Which pressure gives the wanted lattice parameter c for Li2TiPbO4 (I-4m2)

This search looks for the pressure that gives Li2TiPbO4 (I-4m2) a lattice parameter c of 11.483 Å. The tolerance is 0.020 Å. Each run uses LDA+U in SIESTA. Only 0, 2, 4 and 6 GPa can be used. Other settings are not available for runs.

The first run is at 0 GPa. It gives 11.607 Å. So far the result is too high. Since pressure usually shortens the lattice parameters, the search moves to 2 GPa. That run gives 11.489 Å. The target is met. The search ends here, after two runs.